Finding the biaxial strain in the (001) plane that gives Cr6InSi (Pm-3) a chosen strain normal to the plane

At which biaxial strain in the (001) plane does the strain normal to the plane of Cr6InSi (Pm-3) reach −1.48 %, within 0.10 %? This section answers the question with PET-OMat-S calculations in UPET. You may choose only among -2, -1, +1 and +2 %, since no other settings can be run.

As a starting point, we take −2 %. The result is 1.49 %.

We know that a crystal that is stretched in a plane usually gets thinner across it. With the current value too high, this points to −1 % as the next setting, which gives 0.75 %.

A straight line through the last two runs reaches the target at about +2.0 %. The nearest available setting is +2 %, which gives −1.48 %.

Since this is close enough to −1.48 %, the search is complete.

The table below lists all the runs described above, in the order in which they were carried out.

| strain (%) | normal strain (%) |
|---|---|
| −2 | 1.49 |
| −1 | 0.75 |
| 2 | −1.48 |